Target band gap for Mg2PBr (R3m) through adjustment of the thickness of a film with (11-20) faces

For Mg2PBr (R3m), we search for the thickness of a film with (11-20) faces that brings the band gap to 0.835 eV within 0.050 eV. Each run is a PBE calculation in GPAW 26.7.0. For this question the available settings are 4.2, 8.5, 12.7 and 16.9 Å. Intermediate values cannot be run.

At 12.7 Å, the first calculation gives 1.010 eV. The result lies above the target, but a single run says nothing about the direction. A second run at 4.2 Å gives 1.823 eV. That took us further from the target, so the next run is at 16.9 Å instead, giving 0.863 eV. With this result inside the tolerance, the search is complete. It took three runs in total.